Dependence of the lattice parameter a of NiPtSi (P6_3/mmc) on pressure

The task is to locate the pressure for which the lattice parameter a of NiPtSi (P6_3/mmc) equals 3.957 Å, with a tolerance of 0.002 Å. All runs use PBEsol in VASP. Runs can be carried out at 0, 2.5, 5, 7.5 and 10 GPa, and at no other settings.

The first run, at 0 GPa, gives 3.980 Å. Given that pressure usually shortens the lattice parameters, and that the present value is too high, the setting 5 GPa follows. Its result is 3.957 Å. With this value inside the tolerance, no further runs are needed.